Target: elastic constant C33 of 53.41 GPa, within 3.00 GPa, among 10 crystals of space group I-4m2 that contain antimony. Method PET-OMat-S, program UPET, one candidate per run. The table below lists the volume per atom for each candidate, as obtained in earlier calculations.

\begin{tabular}{lr}
\hline
candidate & volume per atom (Å³) \\
\hline
Ga2InSbAs2 & 27.793 \\
Al3Sb2As & 27.880 \\
GaIn2SbAs2 & 29.791 \\
GaIn2Sb3 & 34.308 \\
Ga2InSbN2 & 18.447 \\
Al3SbAs2 & 25.663 \\
Ga2InSbP2 & 25.653 \\
AlGa2SbAs2 & 25.690 \\
GaB2SbAs2 & 18.559 \\
AlB2Sb2P & 19.104 \\
\hline
\end{tabular}

Among crystals of space group I-4m2 that contain antimony, earlier results indicate that a larger volume per atom mostly goes with a lower elastic constant C33. The choice of candidates was guided by this.

The search begins with Ga2InSbN2, which gives 94.86 GPa. Since the result is too high, Ga2InSbP2 follows, its volume per atom being larger at 25.653 Å³. It gives 87.31 GPa. Above target, hence a candidate with a larger volume per atom: GaIn2SbAs2 (volume per atom 29.791 Å³) gives 67.08 GPa. From a straight line through the latest two points, a volume per atom of about 32.587 Å³ is expected. GaIn2Sb3 (34.308 Å³) is calculated next: 54.08 GPa. This crystal is the one sought, and the search ends here.